I looked for the pressure at which Sr3SbAs (Pm-3m) has a change in volume per atom of -2.930 %, allowing 0.200 % either way, and used PBEsol in GPAW 26.7.0 for every run. Runs can be done at 0.5, 1, 1.5 and 2 GPa and at no other setting.

I began with a run at 0.5 GPa and got -1.506 %. Starting from the extreme setting gave a result above the target, so there was only one direction left to go. I moved to 1.5 GPa, and the result was -4.212 %. A linear estimate from the last two runs points to about 1.03 GPa. I used 1 GPa, the closest available setting, and it gave -2.906 %. Since this lies within the tolerance, no further runs were needed. The search took three runs in total.